# Tuning the lattice parameter c of Zr3Hf3N4 (Cm) through the share of Hf replaced by Ti

In this example we search for a value of the share of Hf replaced by Ti. At that value, the lattice parameter c of Zr3Hf3N4 (Cm) should be 5.467 Å, give or take 0.006 Å. We use PET-OMat-S in UPET 0.3.1 for every run. Only the following settings can be chosen for a run: 0, 33.3, 66.7 and 100 %.

We begin at 100 %. The first run gives 5.435 Å.

A result that is too low at the outermost setting leaves only one direction open. The subsequent run therefore used 66.7 %, for which the value was 5.464 Å. The result is close enough to the target of 5.467 Å. We can stop the search now.